Calculations with PBEsol, done in SIESTA, are used to find the share of Na replaced by Li at which the band gap of NaNbN2 (R-3m) comes to 0.981 eV, within a tolerance of 0.002 eV. For reference, the available settings are 0, 25, 50, 75 and 100 %, and no others.

Starting at 50 %, the calculation gives 0.955 eV.

That lies too low. To see how the value responds, a second run follows at 0 %, giving 0.987 eV.

The target lies between the results at 0 % and 50 %, so the next run is at 25 %, between the two. It gives 0.977 eV.

Neither 0 % nor 25 % gives a result within the tolerance, although the target of 0.981 eV lies between them and they are neighbours. The closer of the two is 25 %, at 0.977 eV. Linear interpolation puts the target at about 15 %.